This entry records a search for the share of Y replaced by Lu that brings the mean nearest-neighbour distance of YN (rock salt) to 2.3683 Å, with a tolerance of 0.0040 Å. Each run uses PBE in Quantum ESPRESSO. The settings open to calculation are limited to 0, 25, 50 and 100 %.

At 0 %, the first calculation gives 2.4528 Å. With the first result too high at an end of the range, only one side of the settings was left to try. Setting 25 % came next and yielded 2.4327 Å. This moved towards the target but fell short. A run further on, at 50 %, gives 2.4117 Å. Still short of the target, though in the right direction. Going further, to 100 %, gives 2.3668 Å. That is close enough to the target of 2.3683 Å, and the search stops after four runs.